AlGaIn2As4 (Cm): finding the right share of As replaced by P for a target band gap

Goal for AlGaIn2As4 (Cm): find the share of As replaced by P at which its band gap reaches 0.182 eV, within 0.050 eV. We calculate this with PBEsol in the unnamed plane-wave code. The available settings are limited to 0, 25, 75 and 100 %, and the answer must be sought among these.

Starting point 75 %, result 0.989 eV. That is too high, and one run doesn't show which way to go, so we tried 25 % next. It gives 0.449 eV. Going by a linear estimate, about 0 %. The nearest setting is 0 %, giving 0.197 eV. That matches 0.182 eV within the tolerance. Search finished.